Out of 8 crystals of space group R-3m, we look for a crystal whose maximum zone-centre phonon frequency without LO shift comes to 145.76 cm⁻¹, allowing 20.00 cm⁻¹. Its maximum zone-centre phonon frequency without LO shift is computed candidate by candidate with MACE-MPA-0 in MACE. Each candidate's bulk modulus is available from earlier calculations, and the table that follows sets these values side by side.

```
candidate,bulk modulus (GPa)
ZnPbSe2,57.40
Hf2Nb3C5,307.73
Nb2NiIrSi2,134.45
Al4Ge,47.94
Zr2HfNbO8,251.67
Mn2GaCdNi4,137.01
NbMo3,287.85
Ti3AlN4,237.02
```

Earlier results for crystals of space group R-3m show that those with a higher bulk modulus mostly have a higher maximum zone-centre phonon frequency without LO shift as well. This trend guides the choice of which candidate to try next. The search begins with Mn2GaCdNi4, which yields 225.84 cm⁻¹. That result is too high, so a crystal with a lower bulk modulus comes next: Nb2NiIrSi2, whose bulk modulus is 134.45 GPa. It gives 242.54 cm⁻¹. With Nb2NiIrSi2, the value moved away from the target rather than toward it. This shows that the bulk modulus is not the only factor, and the search goes on. Since the value lies above the target, we turn to a crystal with a lower bulk modulus, namely ZnPbSe2 with 57.40 GPa, and obtain 151.96 cm⁻¹. Because this result meets the target of 145.76 cm⁻¹ within the tolerance, this crystal is the one the search was after.